## The strain along [001] under uniaxial stress at which ZnCd4Se5 (I-4m2) attains a given volume per atom

The strain along [001] under uniaxial stress is sought at which ZnCd4Se5 (I-4m2) has a volume per atom of 27.617 Å³, within 0.005 Å³, using calculations with r2SCAN in VASP. No settings other than -0.8, 0, +0.8 and +1.6 % were accessible to the calculations.

The search starts at 0 %, which gives 27.582 Å³. The value so far is too low. Since stretching a crystal usually gives it more volume, the next setting is +0.8 %, which gives 27.618 Å³. With this value inside the tolerance, no further runs are needed.